To identify a crystal with an effective electron mass of 0.41 mₑ (tolerance 0.02 mₑ) among 11 crystals of three elements, candidates were calculated sequentially with PBEsol in Quantum ESPRESSO. The input structures were relaxed with PBE prior to this work.

Values of band gap for each candidate, from earlier calculations, are listed below.

```
candidate         band gap (eV)
Li2PtH4 (I4/mmm)           1.80
KH2N (P2_1/m)              1.97
BaSrF4 (R-3m)              6.36
GaInP2 (P-4m2)             0.66
WPb2O5 (Pnma)              1.68
GaInO3 (R3c)               1.39
YGaN2 (R-3m)               1.51
Al2CdS4 (I-4)              2.57
Li2SnF6 (P-31m)            4.91
YAlN2 (R-3m)               0.63
Na2PtH4 (I4/mmm)           2.06
```

In earlier results for crystals of three elements, band gap and effective electron mass mostly increase together. Candidates are chosen accordingly.

For KH2N, the first candidate, the calculated effective electron mass is 0.44 mₑ. Above target. Next is WPb2O5, with a smaller band gap (1.68 eV). Result: 0.77 mₑ. For WPb2O5, the value shifted in the wrong direction. The band gap therefore does not determine the result alone, and further candidates are needed. Since the value is above the target, YAlN2 is chosen next for its smaller band gap of 0.63 eV. It yields 0.31 mₑ. A linear estimate from the last two results gives a band gap of roughly 0.86 eV. The closest remaining candidate is GaInP2 (0.66 eV), with a result of 0.06 mₑ. With GaInP2 the deviation increased, against the expected trend. The band gap alone does not account for the result, so further runs follow. Since the value is below the target, YGaN2 is chosen next for its larger band gap of 1.51 eV. It yields 0.41 mₑ. The crystal therefore matches the target, and no further candidates are needed.